There are 9 crystals of three elements. We need one with a longitudinal speed of sound of 7.55 km/s within 0.10 km/s. Each candidate is run separately with optB88-vdW in SIESTA. The search starts from the known mean atomic mass of each crystal, listed here.

| candidate | mean atomic mass (u) |
|---|---|
| HfSO (P2_13) | 76 |
| SrPbF4 (R-3m) | 62 |
| YAlN2 (P3m1) | 36 |
| B2PN (P-4m2) | 17 |
| ZnCdO2 (P4/mmm) | 52 |
| Ge2SeS (R-3m) | 64 |
| GaBiO3 (cubic perovskite) | 65 |
| BaAgAs (P-6m2) | 107 |
| Pb4Se3S (Pm-3m) | 137 |

Guide for the choice: among crystals of three elements, a higher mean atomic mass has mostly come with a lower longitudinal speed of sound in earlier results. First candidate: BaAgAs. Its longitudinal speed of sound is 3.83 km/s. Below target. Next candidate: ZnCdO2, whose mean atomic mass is lower at 52 u. Result: 5.66 km/s. The value falls short. A crystal with a lower mean atomic mass should help. B2PN, at 17 u, gives 12.62 km/s. Linear estimate from the last two results: mean atomic mass near 42 u. Closest remaining candidate: YAlN2, at 36 u. Result: 6.66 km/s. Search closed. Based on the results so far and the search rule, the target crystal should have a mean atomic mass between 17 u and 36 u. No untried candidate falls in that range. The closest result was that of YAlN2, at 6.66 km/s.